Using VASP with r2SCAN, runs for B3AsO6 (C2) at different values of strain along [001] under uniaxial stress are made until the effective hole mass comes within 0.01 mₑ of 3.46 mₑ. Only 0, +1, +2 and +3 % are available as settings for the runs.

At 0 %, the first calculation returns 3.32 mₑ. Undershoot on run one, taken at the limit of the settings. Moving inward to +2 %, the value is 3.46 mₑ. That is within tolerance, so the search stops here.